Among 11 crystals that contain magnesium, which has a Young's modulus of 80 GPa, within 7 GPa? We calculate the Young's modulus for one candidate after another with SevenNet-0 in SevenNet.

The table lists the formation energy of every candidate, taken from earlier calculations.

```
candidate,structure,formation energy (eV/atom)
MgAg,CsCl type,-0.235
Mg4Ta2Se9,P-3c1,-0.909
Mg2Zn2SiGeO8,Imm2,-2.162
Mg4HfGeO8,P3m1,-2.571
Li4MgZnSiGeO8,Pm,-2.267
MgTiB4,Pmmm,-0.620
CaMg2ZnCd2O6,Cm,-1.924
MgSn4Se2S3,Cm,-0.591
Mg2ZrTiO6,P4/mmm,-2.467
MgZn2SeS2,P3m1,-0.947
MgCu2SeS2,P3m1,-0.505
```

For crystals that contain magnesium, earlier results indicate that the Young's modulus is mostly lower where the formation energy is higher. The choice of candidates follows this trend.

The first run concerns Mg2ZrTiO6 and gives 159 GPa. This result is too high. A crystal with a higher formation energy is tried next. That is CaMg2ZnCd2O6, with a formation energy of -1.924 eV/atom. It gives 75 GPa. The condition is satisfied, and the search is complete after two runs.